The task is to find the share of Ca replaced by Zn at which the mean nearest-neighbour distance of CaTe (NiAs type) reaches 3.02 Å, to within 0.02 Å. Calculations with HSE06 in the unnamed code are used to answer it. The settings that can be calculated are 0, 33.3, 50, 83.3 and 100 %. Values in between cannot be run.

We began at 83.3 %, which gives 2.89 Å.

The value is below the target. With only one point the direction is unknown, so we tried 50 %, which gives 3.02 Å.

This meets the target of 3.02 Å within tolerance. The search is complete after two runs.